# The biaxial strain in the (001) plane required for a target band gap in Al6PN5 (Cm)

A series of r2SCAN calculations with VASP was used to identify the biaxial strain in the (001) plane at which the band gap of Al6PN5 (Cm) comes to 0.95 eV, within 0.02 eV. All structures used here were relaxed beforehand with PBE. Calculations are available only at the following settings: -3, -2, -1 and 0 %.

The first setting, −2 %, gives a value of 0.85 eV. The result is too low. Because one run does not reveal the trend, a further calculation at −3 % was carried out, giving 0.73 eV. Drawing a straight line through the two most recent runs gives an estimate of about −1.2 %. The nearest setting available is −1 %, which yields 0.95 eV. The tolerance is thus satisfied, and the search terminates after three runs.